The aim of this experiment is to find the strain along [100] under uniaxial stress at which Zn5Te2Se2S (Imm2) has a minimum direct gap of 1.508 eV, with a tolerance of 0.007 eV. The runs use r2SCAN in VASP. Calculations are available only at the following settings: -2.4, -1.6, -0.8 and 0 %.

Run 1 is made at 0 %. It gives 1.551 eV. The value obtained at the extreme setting used first is too high. This leaves only the settings on one side to be examined, beginning with -0.8 %, for which the calculation gives 1.512 eV. The result lies close enough to the target of 1.508 eV, and the search stops after two runs.